The aim is to find the biaxial strain in the (001) plane that gives Y2HfO5 (Cmcm) a band gap of 4.317 eV, to within 0.010 eV. We run calculations with PBEsol in SIESTA 5.4.2 to find it. The crystal structures were relaxed with r2SCAN before these calculations. Only the following settings are possible for the runs: -1.2, 0, +1.2 and +2.4 %.

The first run is at 0 %. It gives 4.233 eV. This is too low. One run does not show which way to go. So we make a second run at +2.4 %. It gives 4.026 eV. Fitting a straight line to the last two runs, we expect the target at about −1.0 %. We run at −1.2 %, as close as we can get. The result is 4.310 eV. This is within the tolerance, and the search is finished.